Crystals of space group R-3m: screening by heat capacity at 300 K

For 12 crystals of space group R-3m, the question is which one has a heat capacity at 300 K of 22.17 J/(K·mol of atoms) within 0.30 J/(K·mol of atoms). Runs use PET-OMAD-S with UPET 0.3.1, one crystal at a time. Each candidate with its known mean atomic mass:

```
candidate,mean atomic mass (u)
GaAlN2,31.2
AgBiTe2,143.0
Li3In2,50.1
SiGe,50.4
CsYTe2,119.3
CsBiSe2,125.0
Mg2HfB6,32.4
Ba2PI,108.1
K4BeP2,32.5
RbLuS2,81.1
CaSi2,32.1
Ni3Pb2Se2,106.9
```

In earlier results for crystals of space group R-3m, those whose mean atomic mass is higher mostly have a higher heat capacity at 300 K. The selection follows this rule, restricted to crystals of space group R-3m.

The search begins with CsYTe2, whose heat capacity at 300 K comes out at 25.00 J/(K·mol of atoms). Too high: the search moves to a lower mean atomic mass, choosing RbLuS2 (81.1 u). The result is 24.41 J/(K·mol of atoms). This is too high, so a crystal with a lower mean atomic mass is next: Li3In2, with 50.1 u. It gives 23.49 J/(K·mol of atoms). The result exceeds the target. Next is GaAlN2, whose mean atomic mass is lower at 31.2 u, and it gives 18.51 J/(K·mol of atoms). The result falls short of the target. Next is K4BeP2, whose mean atomic mass is higher at 32.5 u, and it gives 23.74 J/(K·mol of atoms). The next candidate, CaSi2, has a lower mean atomic mass of 32.1 u and gives 22.25 J/(K·mol of atoms). This crystal is the one sought, and the search ends after six runs.